A crystal of specified maximum zone-centre phonon frequency without LO shift from crystals of space group Pnma

Which of 10 crystals of space group Pnma has a maximum zone-centre phonon frequency without LO shift of 141.3 cm⁻¹, within 20.0 cm⁻¹? The maximum zone-centre phonon frequency without LO shift is calculated with rVV10 in the unnamed code, one candidate at a time. Known mean atomic mass of the candidates:

```
candidate  mean atomic mass (u)
H9C14I                       13
SnTe                        123
BiSeBr                      123
BiSBr                       107
GeSe                         76
HgO                         108
BiTeBr                      139
Ga2Se3                       75
Sc2Se3                       65
Sb2S3                        68
```

For crystals of space group Pnma, earlier results link a higher mean atomic mass mostly to a lower maximum zone-centre phonon frequency without LO shift. The search uses this to choose candidates.

First candidate: BiSBr, giving 271.5 cm⁻¹. Since the value is too high, the search moves to a higher mean atomic mass: HgO (108 u), giving 533.8 cm⁻¹. The result for HgO moved away from the target, against the rule of thumb, so mean atomic mass is not all that counts. The search goes on. To bring the value down, SnTe with a higher mean atomic mass (123 u) is calculated next: 132.5 cm⁻¹. This crystal meets the target 141.3 cm⁻¹ within the tolerance and ends the search after three runs.